### Finding one of the crystals of space group P3m1 with the wanted shear modulus

We set out to find which of 13 crystals of space group P3m1 has a shear modulus of 26.7 GPa, within 0.5 GPa, calculating the shear modulus with Stillinger-Weber in LAMMPS for one candidate at a time. For each of the candidates, the volume per atom is available from previous calculations, as shown below.

```
candidate,volume per atom (Å³)
Hg3TeSeS,28.720
Cd4Hg2TeSe5,28.712
ZnHgSe2,25.273
Zn4Cd4Te7Se,30.244
CdHg7Te2S6,26.904
Cd2HgSeS2,25.847
Hg3SeS2,26.072
Cd4TeSe3,29.164
ZnCd2HgSe2S2,25.084
Cd5HgSe3S3,26.295
Cd8TeSe4S3,27.297
Zn3Cd3Se5S,24.663
Zn6Cd2Se3S5,22.026
```

Within crystals of space group P3m1, earlier results show the volume per atom and the shear modulus moving in opposite directions for the most part, with a larger volume per atom mostly meaning a lower shear modulus, and this informed the order of the search.

1. Our starting point was Cd2HgSeS2, for which the calculation gave 31.9 GPa.
2. That was higher than wanted, so the search continued with Cd8TeSe4S3, which has a larger volume per atom at 27.297 Å³. Its result was 32.6 GPa.
3. The value for Cd8TeSe4S3 went the wrong way, contrary to the rule we had assumed, so other influences besides the volume per atom must play a part. We kept searching. Since the value lay above the target, the next candidate was Cd4TeSe3, which has a larger volume per atom of 29.164 Å³, and its calculation returned 26.9 GPa.

With this result the sought crystal had been found, and no further candidates were examined.